Biaxial strain in the (100) plane needed for a chosen band gap in Sr2SnO4 (I4/mmm)

We look for the biaxial strain in the (100) plane at which Sr2SnO4 (I4/mmm) has a band gap of 4.75 eV. A deviation of up to 0.03 eV is accepted. Each run is a B3LYP calculation with VASP 6.6.1. All calculations start from structures relaxed with PBEsol. Only the settings -2, -1, 0, +1 and +2 % are available for runs.

Run 1 is at −2 % and gives 5.20 eV.

Run one sat at the edge of the available settings. The value it gave was too high. So the search can only move one way from here. Next up is 0 %, which gives 4.90 eV.

From a linear estimate, the target lies at about +1.0 %. We pick +1 %, the nearest available setting, and get 4.76 eV.

That is close enough to 4.75 eV. We stop after three runs.

Below is a record of each run. The first row is the first run made.

```
strain (%)	band gap (eV)
-2	5.20
0	4.90
1	4.76
```